This search looks for the pressure giving TaC (rock salt) a density of 14.82 g/cm³, with a tolerance of 0.02 g/cm³. Each run is a PBEsol calculation in Quantum ESPRESSO 7.5. Worth bearing in mind that runs are limited to 0, 2, 4, 6 and 8 GPa.

We begin at 0 GPa, which gives 14.65 g/cm³. 2 GPa was chosen next because pressure raises the density and the last value was too low. It comes out at 14.74 g/cm³. Drawing a straight line through the last two points puts the target near 3.8 GPa. We run the nearest available setting, 4 GPa, and get 14.82 g/cm³. That is within the tolerance of the target, so the search stops here after three runs.

All runs so far, in the order they were made:

| pressure (GPa) | density (g/cm³) |
|---|---|
| 0 | 14.65 |
| 2 | 14.74 |
| 4 | 14.82 |